Target strain normal to the plane of Cd2SeS (R-3m): search over the biaxial strain in the (0001) plane

The biaxial strain in the (0001) plane is varied until the strain normal to the plane of Cd2SeS (R-3m) lies within 0.1 % of 1.1 %. The strain normal to the plane is obtained with PET-OMat-S in UPET 0.3.1. Only the settings -1.6, -0.8, +0.8 and +1.6 % are available for calculation.

Starting at +1.6 %, the result is -1.3 %.

The search has so far given a value that is too low. We used the fact that a crystal that is stretched in a plane usually gets thinner across it to choose the next setting. That setting is +0.8 %. The result is -0.6 %.

The last two runs, joined by a straight line, point to about -1.14 %. The closest available setting, -0.8 %, gives 0.7 %.

A linear estimate gives about -1.29 %. The nearest setting that can be used is -1.6 %. It gives 1.3 %.

The search stops at the neighbouring settings -1.6 % and -0.8 %. The target of 1.1 % lies between the two results. Neither of them is within the tolerance. We report -1.6 % as the closest, with 1.3 %. A straight-line estimate between the two gives about -1.33 %.